# Finding the biaxial strain in the (001) plane that gives Ti2Ta5Ru7 (P4/mmm) a chosen density of states near the Fermi level

The task here is to find the biaxial strain in the (001) plane that brings the density of states near the Fermi level of Ti2Ta5Ru7 (P4/mmm) to 0.811 states/eV per atom, with a tolerance of 0.006 states/eV per atom. The answer comes from calculations with PBEsol using SIESTA. Calculations are available only at the following settings: -0.75, 0, +0.75 and +1.5 %.

At +1.5 %, the first calculation gives 0.904 states/eV per atom. Since the first run already sat at one end of the range of settings and its value was too high, the remaining candidates all lie on one side of it. Of these, 0 % comes next, and it gives 0.815 states/eV per atom. This is within the tolerance of the target, so the search ends here.